We seek the pressure for which the calculated volume per atom of Bi2AsSeCl (I-4m2) equals 27.961 Å³ within 0.050 Å³. All runs use r2SCAN in VASP. Runs can be carried out at 0, 0.5, 1 and 2 GPa, and at no other setting.

At 1 GPa, the starting point, the result is 27.420 Å³. So far the value is too low. It is known that pressure lowers the volume per atom. The search therefore moves to 0.5 GPa, with the result 27.673 Å³.

A linear estimate gives about −0.07 GPa. The next run uses the nearest available setting, 0 GPa, and yields 27.941 Å³. The result lies within the tolerance of the target value, and the search stops after three runs.